Finding the strain along [010] under uniaxial stress at which Zr2V3W4Mo (Cmm2) reaches a set mean nearest-neighbour distance

I want the strain along [010] under uniaxial stress at which Zr2V3W4Mo (Cmm2) has a mean nearest-neighbour distance of 2.6080 Å, to within 0.0005 Å. The runs are PBEsol calculations in GPAW 26.7.0. The settings available to me are 0, +1, +2 and +3 %, and no others.

At 0 % the first run gives 2.6117 Å. My first run was at one end of the range of settings, and its value came out too high. That leaves only settings on one side, so I ran +1 % next. It gives 2.6077 Å. This is close enough to 2.6080 Å, and the search ends.